Among 8 crystals that contain fluorine, we look for a maximum zone-centre phonon frequency without LO shift of 313.1 cm⁻¹ within 5.0 cm⁻¹, running PBE+D3 calculations in VASP for one candidate at a time.

Earlier calculations give the mean nearest-neighbour distance for each candidate, as the table lists.

| candidate | structure | mean nearest-neighbour distance (Å) |
|---|---|---|
| AgF | rock salt | 2.4991 |
| BaF2 | fluorite | 2.7066 |
| CaF2 | fluorite | 2.3763 |
| LiF | rock salt | 1.9969 |
| CdF2 | fluorite | 2.3662 |
| KF | rock salt | 2.6915 |
| SrF2 | fluorite | 2.5259 |
| NaF | rock salt | 2.3176 |

Among crystals that contain fluorine, a larger mean nearest-neighbour distance mostly goes with a lower maximum zone-centre phonon frequency without LO shift, according to earlier results. The search uses this to pick candidates.

First we calculate SrF2 and obtain 278.4 cm⁻¹.

To bring the value up, we take CaF2, a crystal with a smaller mean nearest-neighbour distance of 2.3763 Å. The result is 315.2 cm⁻¹.

This is the crystal in question, and the search ends after two runs.